**How the biaxial strain in the (0001) plane sets the maximum zone-centre phonon frequency without LO shift of Ru4Si3Ge (R3)**

We look for the biaxial strain in the (0001) plane that brings the maximum zone-centre phonon frequency without LO shift of Ru4Si3Ge (R3) to 416.1 cm⁻¹, with a tolerance of 2.0 cm⁻¹. The calculations use PBEsol as implemented in the unnamed code. We can run calculations at -2, -1, 0, +1 and +2 %, and at no other settings.

The search begins at −1 %, with a result of 445.9 cm⁻¹. The value is above the target. One run alone cannot tell us the direction, so we try −2 % next and obtain 456.4 cm⁻¹. From a linear estimate based on the last two runs, the target lies at about +1.8 %. Running at +2 %, the nearest available setting, yields 414.8 cm⁻¹. This run meets the target. At +2 % we obtain 414.8 cm⁻¹, and the search ends after three runs.